The aim is to find the biaxial strain in the (0001) plane that brings the band gap of ZnPbNCl (P3m1) to 1.24 eV, to within 0.01 eV. Each run is a calculation with LDA in GPAW with local orbitals. The crystal structures had been relaxed with rev-vdW-DF2 before these calculations. Calculations are available only at -3, -1.5, 0, +1.5 and +3 %.

A first run at +3 % yields 1.13 eV. At the first setting, which lies at the edge of the range, the value was too low. The search continues on the only side left, with 0 %, and the result is 1.22 eV. The direction was right, but the step was too short. A run at -3 %, further along, gives 1.33 eV. With the target between the results at -3 % and 0 %, -1.5 % is chosen next, between the two. It yields 1.27 eV. Neither -1.5 % nor 0 % gives a result within the tolerance, even though they are neighbours and the target of 1.24 eV lies between their results. The closer one is 0 %, at 1.22 eV. A straight-line estimate puts the target at about -0.6 %.